We determine the pressure at which the lattice parameter c of Al7NiPt2Ru4 (P4mm) reaches 20.294 Å to within 0.008 Å, using PBEsol calculations in VASP. Runs are available exclusively at 0, 2, 4 and 6 GPa, and no intermediate settings were examined.

A first run is performed at 0 GPa and gives 20.404 Å. The result to date is too high. It is established that pressure usually shortens the lattice parameters, so the search continues with 4 GPa, for which a value of 20.288 Å is obtained. The target is reproduced within the tolerance, and the search terminates at this point. Interpolating between the calculated points, the target of 20.294 Å itself would be attained at about 3.79 GPa.